The question is which of 10 crystals of space group Pm-3m that contain oxygen has a mean nearest-neighbour distance of 2.75 Å, within 0.03 Å. I calculated candidates one at a time using PBE+D3 in CP2K.

This table gives the mean atomic mass of each candidate, known before the search.

```
candidate  mean atomic mass (u)
Sr3GeO                     70.3
Li3ClO                     14.5
Li3BrO                     23.3
CaMg3O4                    22.1
BaCd3O4                    67.3
Mg3ZnO4                    25.3
BaCa3O                     54.7
Sr3SnO                     79.5
Ca3PbO                     68.7
Mg3CdO4                    31.2
```

I chose the next candidate using a trend from earlier results for crystals of space group Pm-3m that contain oxygen: where the mean atomic mass is higher, the mean nearest-neighbour distance is mostly larger as well.

The first candidate is Ca3PbO, and its mean nearest-neighbour distance comes out as 2.62 Å. That is too low, so next is a crystal with a higher mean atomic mass: Sr3SnO, with 79.5 u. It gives 2.79 Å. By a straight line through the two latest results, the target lies near a mean atomic mass of 77.0 u. So next is Sr3GeO, at 70.3 u: 2.75 Å. That is close enough to 2.75 Å, so the search ends with this crystal.